**Search over pressure for a target lattice parameter c of W6Mo (C2/m)**

The aim is to find the pressure at which W6Mo (C2/m) has a lattice parameter c of 2.738 Å, within 0.002 Å. Each run is an r2SCAN calculation in VASP 6.6.1. No settings other than 0, 3, 6 and 12 GPa can be run.

Run 1, at 0 GPa: 2.747 Å.

The search moves to 3 GPa, because the value is too high and pressure usually shortens the lattice parameters. At 3 GPa the result is 2.738 Å. That meets the target of 2.738 Å. Search complete.